The task is to find, among 13 crystals of three elements, a crystal with a transverse speed of sound of 1.51 km/s, to within 0.07 km/s, calculating one candidate at a time with MACE-MPA-0 in MACE.

We already know the mean atomic mass of all the candidates:

```
candidate         structure  mean atomic mass (u)
CrMo7N8                Pmm2                    52
Fe3Ni8Pt               Pmmm                    69
FeGePb                 Pbcm                   112
ZrVH4                  R-3m                    24
CoNiRu                 C2/m                    73
GdScSi4               I-4m2                    52
TaCo2Rh              P4/mmm                   100
TaPbO3     cubic perovskite                    87
AgInTe2               P-4m2                   119
AlFe2Mo             Heusler                    59
TiTaMo2                Cmm2                   105
SrEuGa8                C2/m                    80
PdPtGe2              Pmn2_1                   112
```

Earlier results for crystals of three elements show that a higher mean atomic mass mostly goes with a lower transverse speed of sound, and we use that to pick the next candidate.

First up is TiTaMo2, which gives 2.52 km/s.

We're above the target, so we pick AgInTe2, whose mean atomic mass of 119 u is higher. That gives 1.36 km/s.

Since that is too low, FeGePb, with a lower mean atomic mass of 112 u, is next. Result: 1.53 km/s.

That settles it: this crystal is the one we were looking for.